### Finding the thickness of a film with (001) faces that gives Ta2O5 (C2/c) a chosen mean nearest-neighbour distance

The question here is which thickness of a film with (001) faces sets the mean nearest-neighbour distance of Ta2O5 (C2/c) to 1.8803 Å, within 0.0020 Å, and we answer it with PET-OMAD-S calculations in UPET 0.3.1. The available settings are 5.4, 8.1, 10.7 and 13.4 Å, and no others.

A first calculation at 5.4 Å gives 1.8319 Å. A first result below the target at the outermost setting leaves only one direction open. The search therefore turns to 8.1 Å and finds 1.8465 Å.

The last step goes the right way but not far enough, so we continue to 10.7 Å and obtain 1.8646 Å. This moves toward the target without reaching it, so the next run lies further on, at 13.4 Å. It gives 1.8789 Å. With this value inside the tolerance, no further run is needed.